The task is to find a crystal with a longitudinal speed of sound of 7.69 km/s, within 0.20 km/s, among 16 crystals that contain oxygen. Each candidate is calculated separately with SevenNet-l3i5 in SevenNet.

The mean atomic mass of every candidate is already known. The table lists it.

| candidate | structure | mean atomic mass (u) |
|---|---|---|
| LiReO4 | Fd-3m | 43 |
| LaYSi2O7 | C2/m | 36 |
| ZrTiCo2O6 | R3 | 35 |
| La2O3 | P-4m2 | 65 |
| Zr2N2O | I4/mmm | 45 |
| SiGeO4 | Cmmm | 27 |
| Zr2HfNbO8 | Amm2 | 48 |
| ZnCdO2 | Pmc2_1 | 52 |
| ScAl3O6 | Cm | 22 |
| Mg2ZnCdO4 | P4/mmm | 36 |
| AlInCu3O6 | R3m | 39 |
| BSbO4 | I4_1/amd | 33 |
| SrHfO2F2 | R3m | 56 |
| Co2O3 | R-3c | 33 |
| LaTi2SbO6 | Cm | 45 |
| MgHf2O5 | Cmcm | 58 |

Among crystals that contain oxygen, a higher mean atomic mass has in earlier results mostly gone together with a lower longitudinal speed of sound. The search draws on this tendency. The first candidate is SrHfO2F2. Its longitudinal speed of sound comes out as 5.20 km/s. Too low a result points to a crystal with a lower mean atomic mass. The choice is LaYSi2O7, with 36 u. It yields 6.37 km/s. The next candidate, SiGeO4, has a lower mean atomic mass of 27 u, since the last result was too low. It gives 9.29 km/s. Too high a result points to a crystal with a higher mean atomic mass. The choice is ZrTiCo2O6, with 35 u. It yields 6.40 km/s. This is too low, so a crystal with a lower mean atomic mass comes next. It is BSbO4, with a mean atomic mass of 33 u, and it gives 7.57 km/s. This value is close enough to the target of 7.69 km/s. The search among the crystals ends here.